Search among crystals that contain zinc for a crystal with a prescribed transverse speed of sound

The aim was to identify, among 12 crystals that contain zinc, a crystal whose transverse speed of sound equals 1.43 km/s to within 0.07 km/s. Calculations at the PET-MAD-S 1.6 level were run with UPET for one candidate at a time. From earlier calculations, the following values of mean nearest-neighbour distance are available for the candidates.

```
candidate       structure  mean nearest-neighbour distance (Å)
Zn3Al3SbAs2Se3         Cm                                 2.46
ZnHg2Te3             Imm2                                 2.71
Zn2BeSeS2            Imm2                                 2.21
MgZnTeSe             Pmm2                                 2.56
ZnBeGeSnP4           Ama2                                 2.30
HgZnTe2            P6_3mc                                 2.70
Zn4Te3Se            I-42m                                 2.54
MgZn5Se3S3           P3m1                                 2.38
TiZnCu2Se2S2         Fmm2                                 2.32
HfZnP2                R3m                                 2.43
Zn3As2P4            P-43m                                 2.43
HgZnTe2              P3m1                                 2.70
```

For crystals that contain zinc, it was found earlier that the transverse speed of sound is mostly lower where the mean nearest-neighbour distance is larger. This trend is used in selecting candidates.

A first calculation for MgZnTeSe gave 2.12 km/s. A result above the target was obtained, so ZnHg2Te3 was selected, having a larger mean nearest-neighbour distance of 2.71 Å. The calculation gave 1.49 km/s. The target of 1.43 km/s is thus met within the tolerance, and the search is concluded after two runs.